On the share of Te replaced by Se required for a given mean nearest-neighbour distance of Mo4Te5S3 (Pm)

For Mo4Te5S3 (Pm), the share of Te replaced by Se is sought at which the mean nearest-neighbour distance comes to 2.44 Å, within 0.01 Å. Each run is a calculation with LDA in SIESTA 5.4.2. The set of settings at which calculations were possible is limited to 0, 20, 60, 80 and 100 %.

Calculated at 80 %, the value is 2.46 Å. The value lies above the target. To establish the direction in which to proceed, a second run is made at 20 %, with the result 2.51 Å. The change took the value further from the target. Reversing direction, a run at 100 % gives 2.44 Å. This lies within the tolerance around the target of 2.44 Å, and the search ends after three runs.